**Finding a chosen maximum zone-centre phonon frequency without LO shift among crystals of three elements**

Using CP2K 2026.2 with LDA, the maximum zone-centre phonon frequency without LO shift is calculated for one of 10 crystals of three elements after another, until one comes within 30 cm⁻¹ of 686 cm⁻¹. To guide the choice, the mean atomic mass is known for all candidates:

\begin{tabular}{lrr}
\hline
candidate & structure & mean atomic mass (u) \\
\hline
ScTlO2 & R-3m & 70.3 \\
YPO4 & I4\_1/amd & 30.6 \\
CoNiGe4 & R-3m & 68.0 \\
RbCdBr3 & cubic perovskite & 87.5 \\
B4P3N & P-43m & 18.8 \\
Tl3Br2Cl & P-6m2 & 134.7 \\
Al4P3N & P-43m & 26.9 \\
InBP2 & P-4m2 & 46.9 \\
Ti3InC & Pm-3m & 54.1 \\
CdPbI4 & P3m1 & 137.9 \\
\hline
\end{tabular}

Earlier results for crystals of three elements show that those with a higher mean atomic mass mostly have a lower maximum zone-centre phonon frequency without LO shift, which helps guide the choice.

1. The first crystal calculated is Tl3Br2Cl. Its maximum zone-centre phonon frequency without LO shift is 154 cm⁻¹.
2. That is too low, so the next candidate has a lower mean atomic mass: CoNiGe4, with 68.0 u. It gives 247 cm⁻¹.
3. The value falls short, so the search turns to B4P3N, whose mean atomic mass is lower at 18.8 u. Its result is 886 cm⁻¹.
4. Drawing a straight line through the two latest results, the target should lie near a mean atomic mass of 34.2 u. The closest remaining candidate is YPO4 (30.6 u), which yields 1060 cm⁻¹.
5. With YPO4, the result went the wrong way. The mean atomic mass alone does not decide the outcome, and the search carries on. To bring the value down, a crystal with a higher mean atomic mass is needed. Ti3InC, with a mean atomic mass of 54.1 u, gives 677 cm⁻¹.

That is close enough to 686 cm⁻¹, which makes this the crystal the search was after.